The goal is the pressure that brings the mean nearest-neighbour distance of InAg2 (P6_3/mmc) to 2.8128 Å, with a tolerance of 0.0050 Å. The runs use PET-OMat-S in UPET. We can run calculations only at 0, 2.5, 5 and 10 GPa.

At 0 GPa, the first calculation yields 2.8399 Å.
The value so far is too high. Since pressure usually brings the atoms closer together, the search moves to 2.5 GPa, which gives 2.8095 Å.
With the result inside the tolerance around the target of 2.8128 Å, the search finishes after two runs.
An interpolation between the runs places a value of exactly 2.8128 Å near 2.23 GPa.